For NbW3S8 (P-6m2), the biaxial strain in the (0001) plane is varied until the volume per atom is within 0.04 Å³ of 16.31 Å³. All runs use LDA in SIESTA. The data set contains runs at -3, -2, -1 and 0 % and at no other settings.

At 0 %, the first calculation yields 17.13 Å³. The current value is too high. Since stretching a crystal usually gives it more volume, the next setting is −1 %, which gives 16.86 Å³. The last two runs, joined by a straight line, give an estimate of −3.0 %. At −3 %, the nearest setting available, the result is 16.30 Å³. That lies within the tolerance, so no further runs are made.